Screening crystals of four elements by mean nearest-neighbour distance

The task is to find which of 11 crystals of four elements has a mean nearest-neighbour distance of 2.49 Å, within 0.03 Å. We calculate the mean nearest-neighbour distance for one candidate at a time with PET-OMat-S+D3(BJ) in UPET.

Each candidate comes with a known mean atomic mass, listed below.

```
candidate    structure  mean atomic mass (u)
SrGaGeH           P3m1                    58
Zn4TeSe2S        P-42m                    72
MgZn2Cd2Te5        R3m                   102
Co2SbAsS2         P2_1                    63
Ba2ZrTiO6        Fm-3m                    51
BiSb3Te3Se3        R3m                   119
BeCd5SeS5           Cm                    68
GeSn2C3N8           Pm                    33
MgInSiN3            Cc                    35
AlGa3As2P2        Amm2                    56
YAl2InN4        P4/mmm                    39
```

Among crystals of four elements, a higher mean atomic mass mostly goes with a larger mean nearest-neighbour distance, according to earlier results. That helps us decide which candidate to try.

Our first candidate, YAl2InN4, gives a mean nearest-neighbour distance of 2.17 Å. The value is below the target, so we go to a higher mean atomic mass. Co2SbAsS2, with 63 u, gives 2.31 Å. The last two results give a linear estimate of about 94 u for the mean atomic mass. Of the crystals still left, MgZn2Cd2Te5 is closest at 102 u. Its result is 2.71 Å. Fitting a straight line to the last two results gives a mean atomic mass of about 81 u. The best match left is Zn4TeSe2S (72 u), which comes out at 2.42 Å. After four runs, the search ends without a match. Going by the results so far and the rule we used to choose candidates, the crystal we want should have a mean atomic mass between 72 u and 102 u, but none of the untried candidates falls in that range. The closest result was the one for Zn4TeSe2S, at 2.42 Å.